Calculations with LDA, carried out in the unnamed plane-wave code for one candidate after another, are used to find which of 9 crystals that contain zinc has a band gap of 0.391 eV within 0.060 eV.

For every candidate the formation energy is already known from earlier calculations. The table below collects these values.

```
candidate	structure	formation energy (eV/atom)
ZnBe5O6	Cm	-2.7800
Zn3BeCd4S8	Pm	-0.7850
Zn5CdTe6	C222	-0.2620
Zn4TeSe2S	I-42m	-0.6378
ZnSnSe2	R3m	-0.3864
ZnAg	P4/mmm	-0.0674
MgZn4CdSe6	P3m1	-0.7188
Zn3CdO4	C2/m	-1.4485
Zn2Sn	antifluorite	0.1695
```

Earlier results for crystals that contain zinc show that those with a higher formation energy mostly have a smaller band gap. This trend guides the choice of candidates.

Calculated first, ZnBe5O6 has a band gap of 4.594 eV.

Since the value exceeds the target, the search moves to Zn5CdTe6, whose formation energy of -0.2620 eV/atom is higher. Its result is 0.366 eV.

With this result inside the tolerance, the search among the crystals stops here.